The effective hole mass of crystals that contain selenium and the search for a specified value

The question addressed is which of 11 crystals that contain selenium reaches an effective hole mass of 0.326 mₑ, within 0.010 mₑ. The effective hole mass is obtained candidate by candidate from GLLB-SC calculations in GPAW. All structures were first relaxed using r2SCAN, and the present calculations were performed on these relaxed structures.

The table below lists the minimum direct gap of the candidates, taken from earlier calculations.

\begin{tabular}{lrr}
\hline
candidate & structure & minimum direct gap (eV) \\
\hline
Cd4TeSe2S & P3m1 & 0.6 \\
BeCd2SeS2 & Imm2 & 2.9 \\
Cd6Te4SeS & P3 & 1.0 \\
ZnCd2SeS2 & Imm2 & 2.2 \\
Zn4TeSeS2 & P3m1 & 0.8 \\
Mg3ZnCd2Se3S3 & Cm & 3.2 \\
MgCdHgSe3 & P3m1 & 1.0 \\
Cd3Se2S & R3 & 1.7 \\
Mg4TeSe3 & P-43m & 4.3 \\
Ga2Se3 & Cc & 2.2 \\
Zn4Te2SeS & P-42m & 1.8 \\
\hline
\end{tabular}

Since earlier results for crystals that contain selenium show a larger effective hole mass mostly where the minimum direct gap is larger, the candidates are chosen with this in view.

Starting with Mg3ZnCd2Se3S3, one obtains an effective hole mass of 0.517 mₑ. As the result exceeds the target, the next candidate should have a smaller minimum direct gap. Cd6Te4SeS, at 1.0 eV, is chosen and yields 0.243 mₑ. The last two results, joined by a straight line, point to a minimum direct gap of about 1.7 eV. Calculation for the nearest remaining candidate, Cd3Se2S with 1.7 eV, returns 0.322 mₑ. This result matches the target within the tolerance, so the crystal is the one being looked for. The search required three runs.